The goal is a density of 6.126 g/cm³, within 0.060 g/cm³, for BaFeO3 (cubic perovskite). The setting to adjust is the share of Ba replaced by Sr, and each run uses r2SCAN in the unnamed code. For this exercise, the available settings are limited to 0, 33.3, 66.7 and 100 %.

The first run, at 100 %, gives 5.667 g/cm³. Since the starting setting was an extreme one and its result came out too low, the search can only move in one direction. Trying 33.3 % gives 6.267 g/cm³. The runs at 33.3 % and 100 % bracket the target. Between them, at 66.7 %, the result is 5.971 g/cm³. Since 6.126 g/cm³ lies between the results for the adjacent settings 33.3 % and 66.7 %, and neither is within the tolerance, no available setting fits. The best we can report is 33.3 %, giving 6.267 g/cm³. Linear interpolation between the two suggests about 49 %.